### Finding the strain along [001] under uniaxial stress that gives Ti2Ta2NbVC6 (Amm2) a chosen volume per atom

Which strain along [001] under uniaxial stress gives Ti2Ta2NbVC6 (Amm2) a volume per atom of 9.99 Å³? The tolerance is 0.02 Å³. Runs with PBEsol in Quantum ESPRESSO 7.5 settle this. Each run must use one of the settings -4.5, -3, -1.5 and 0 %.

Run one is at 0 %. It gives 10.31 Å³. The value so far is too high. It is known that stretching a crystal usually gives it more volume. The next setting is chosen on the side this points to. That setting is -1.5 %. It gives 10.20 Å³. By a linear estimate, the target lies near -4.4 %. The next run uses -4.5 %, which is nearest. It gives 10.00 Å³. This value counts as a match for the target of 9.99 Å³. The search ends here.

Table of runs, in order of calculation:

| strain (%) | volume per atom (Å³) |
|---|---|
| 0 | 10.31 |
| -1.5 | 10.20 |
| -4.5 | 10.00 |